The aim is an effective hole mass of 6.286 mₑ (within 0.090 mₑ) among 11 crystals of 5 elements. LAK calculations in VASP treat one candidate at a time.

From earlier calculations, the band gap of every candidate is already known and is given in the following table.

| candidate | band gap (eV) |
|---|---|
| BaSrHfSnO6 (F-43m) | 4.978 |
| BaTiSnPbO6 (Pm) | 2.982 |
| HfSiGeSnO8 (Imm2) | 3.277 |
| ZrTiSnPb3O9 (Cm) | 3.229 |
| Hf2TiSnPb4O12 (I4mm) | 3.043 |
| RbKSn8P6O24 (R3) | 3.983 |
| KPH2SO3 (Cm) | 5.305 |
| ScZnAlSnN4 (Pm) | 1.427 |
| SnPbBi2Cl2O4 (Amm2) | 2.062 |
| Sr4MgCdSi4O14 (P-4) | 4.472 |
| Li4ZrTiSi2O10 (P4mm) | 3.715 |

Within crystals of 5 elements, previous results link a larger band gap mostly to a larger effective hole mass. The next candidate is chosen with this in mind.

For HfSiGeSnO8, the first candidate, the calculated effective hole mass is 1.652 mₑ. A larger band gap is needed, and KPH2SO3 (5.305 eV) is calculated next, returning 6.237 mₑ. Since this agrees with the target of 6.286 mₑ, the search ends with this crystal.